For CaSe (rock salt), we look for the pressure at which the Poisson's ratio comes to 0.2655, within 0.0020. Each run is a calculation with PBEsol in Quantum ESPRESSO. Calculations are available only at the following settings: 0, 1.5, 3 and 6 GPa.

The search begins at 0 GPa, where the result is 0.2268. Since the first run already sat at one end of the range of settings and its value was too low, the remaining candidates all lie on one side of it. Of these, 1.5 GPa comes next, and it gives 0.2380. If we draw a straight line through the last two results, it meets the target near 5.2 GPa. We run at 6 GPa, the closest setting available, and obtain 0.2643. With this, the target of 0.2655 is met within the tolerance, and the search is complete.